The mean nearest-neighbour distance of ZrSnPb2O6 (I4/m) and the pressure needed to hit the target

The question was what pressure brings the mean nearest-neighbour distance of ZrSnPb2O6 (I4/m) to 2.14 Å, give or take 0.01 Å. I searched for the answer with SevenNet-0 in SevenNet 0.13.0. The settings available to me are 0, 4, 8 and 16 GPa, and nothing in between.

The first calculation was at 4 GPa. It came out at 2.19 Å. The last result was too high, and since pressure usually brings the atoms closer together, 16 GPa was the sensible next setting. That run gave 2.14 Å. This is close enough to 2.14 Å, and the search ended with that run.